For WMoTe4 (single layer), we seek the biaxial strain in its plane at which the electron affinity equals 3.405 eV within 0.020 eV, using HSE06@PBE calculations in GPAW. Before these calculations, all structures were relaxed with PBEsol. For reference, the available settings are 0, +0.8, +1.6 and +2.4 %, and no others.

The first run, at 0 %, gives 3.199 eV.

Since the first run already used the outermost setting and fell short, only one side of the range is left to try. With +0.8 %, the value comes out at 3.301 eV.

A straight line through the last two runs reaches the target at about +1.62 %. The nearest available setting is +1.6 %, which gives 3.413 eV.

That is close enough to the target of 3.405 eV, and the search stops here.